The task is to identify, among 9 crystals that contain selenium, a crystal whose effective electron mass equals 0.08 mₑ within 0.01 mₑ. Calculations are performed with PBEsol+D3 in GPAW for one candidate at a time. The structures used here were not relaxed in the present calculations but had previously been relaxed with PBE+D3(BJ). Values of the minimum direct gap from earlier calculations are available for all candidates and are listed below.

| candidate | structure | minimum direct gap (eV) |
|---|---|---|
| Ga3SeS2 | C2/m | 1.1 |
| Al4Te2SeS | P3m1 | 1.2 |
| Sn2SeS3 | P3m1 | 1.0 |
| InBiSe3 | P2_1/m | 0.4 |
| Al8Se5S3 | P3m1 | 2.1 |
| In2SeS | P-3m1 | 0.4 |
| GaIn2Se3 | C2/m | 1.0 |
| In2SeS | P-6m2 | 0.3 |
| Sb2SeSI2 | Pmn2_1 | 1.4 |

Since earlier results for crystals that contain selenium show a larger effective electron mass mostly accompanying a larger minimum direct gap, this relation serves as a guide in the search.

The calculation for InBiSe3, the first candidate, yields 0.17 mₑ. To bring the value down toward the target, a crystal with a smaller minimum direct gap is chosen next: In2SeS (P-6m2), at 0.3 eV, which gives 0.08 mₑ. With this value inside the tolerance, the crystal sought has been found, and the search ends after two runs.